The pressure at which Ti4CdP4S (I4/mmm) reaches a target mean nearest-neighbour distance

Target: a mean nearest-neighbour distance of 2.358 Å for Ti4CdP4S (I4/mmm), within 0.006 Å, reached by adjusting the pressure. Method: PBEsol, in VASP. The possible settings for a run are limited to 0, 4, 8 and 16 GPa, so the answer has to be found among these values.

Run 1 is made at 4 GPa. It gives 2.387 Å. So far the result is too high. It is known that pressure usually brings the atoms closer together. The search therefore continues with 8 GPa, and the calculation returns 2.371 Å. The last step was not yet far enough. The next setting, 16 GPa, lies beyond it and gives 2.341 Å. The target of 2.358 Å lies between the results for 8 GPa and 16 GPa, which are neighbouring settings, but neither result is within the tolerance. The closest is 8 GPa, with 2.371 Å. A straight line between the two results reaches the target at about 11.5 GPa.